For Al2GaAs3 (P3m1), the question is which biaxial strain in the (0001) plane gives a minimum direct gap of 1.000 eV within 0.020 eV. Each run is a revPBE+D3(BJ) calculation in VASP. The answer is limited to the computed settings, which are 0, +0.5, +1 and +1.5 %.

A first calculation at 0 % yields 1.322 eV. Because the first run, at the end of the range, gave too high a value, all remaining candidates lie on one side. The next is +0.5 %, with a result of 1.238 eV.

A linear estimate through the last two points gives about +1.92 %, so the next run is at +1.5 %. It yields 1.010 eV. The result lies within the tolerance, and the search stops here.